Picking a crystal by its density among crystals that contain tantalum

So we have 10 crystals that contain tantalum to pick from. Target density: 12.4 g/cm³, tolerance 0.2 g/cm³. Calculations are PET-OMat-S in UPET, one crystal at a time. What we know going in is the mean atomic mass of every candidate:

```
candidate,structure,mean atomic mass (u)
TiTa7C8,Pmmm,88.16
Ti2TaNb3N6,Cm,53.29
TaV3O8,Cmmm,38.48
Ta5MoC3N3,P3m1,89.90
Hf5TaN6,P2/m,96.45
Ti2TaGe3,P2/c,82.43
TaNbVC3,C2/m,60.14
TaNiSi,half-Heusler,89.24
Ta5WC6,C2/m,96.72
ScTaGa2As2,F222,85.87
```

We look at earlier results for crystals that contain tantalum. Those with a higher mean atomic mass mostly show a higher density. So we choose with that in mind.

We start with Ta5MoC3N3. Its density comes out at 13.8 g/cm³.

Above target. Next is Ti2TaGe3, whose mean atomic mass is lower, at 82.43 u. We get 8.1 g/cm³.

Linear estimate: a mean atomic mass of about 88.07 u. Closest remaining: TiTa7C8, at 88.16 u. Value: 13.2 g/cm³.

Draw a straight line through the last two results. Target at a mean atomic mass of about 87.26 u. So we take ScTaGa2As2, whose mean atomic mass is 85.87 u. That gives 8.3 g/cm³.

Here is where the search stands after four runs. Going by the results and the rule that guided us, the crystal we want should have a mean atomic mass between 85.87 u and 88.16 u. No candidate left to try sits in that window. The closest result was for TiTa7C8, with 13.2 g/cm³.